## Searching crystals that contain oxygen for a wanted electronic permittivity

I looked for an electronic permittivity of 2.8, within 0.2, among 9 crystals that contain oxygen. Each candidate was calculated in turn, using PBEsol in VASP 6.6.1. Below is what earlier calculations give for the band gap of each candidate.

| candidate | structure | band gap (eV) |
|---|---|---|
| RbNaH2O2 | Pm | 2.571 |
| SiO2 | P2_13 | 5.666 |
| Ba2NbBiO6 | I4/m | 2.188 |
| SrCO3 | Pnma | 4.353 |
| Si2GeSnO8 | Cmm2 | 2.393 |
| VIn2PO8 | Amm2 | 2.791 |
| SiO2 | Imma | 5.485 |
| SrCaTi2O6 | I-42m | 2.196 |
| La2O3 | P6/mmm | 1.385 |

I chose by band gap. In earlier results for crystals that contain oxygen, crystals with a larger band gap mostly have a lower electronic permittivity.

I started with La2O3, which gave 3.7.

The value was too high, so the next candidate needed a larger band gap. Ba2NbBiO6 has 2.188 eV. Its result was 6.0.

That didn't follow the rule. The result for Ba2NbBiO6 moved away from the target, so more than band gap matters here. I kept going. Since the value is too high, the search moves to a larger band gap. For SiO2 (Imma), with 5.485 eV, 2.0 is obtained.

A linear estimate from the last two results points to a band gap near 4.826 eV. The closest remaining candidate is SrCO3 (4.353 eV). The result was 2.8.

This one fits, so I stopped here.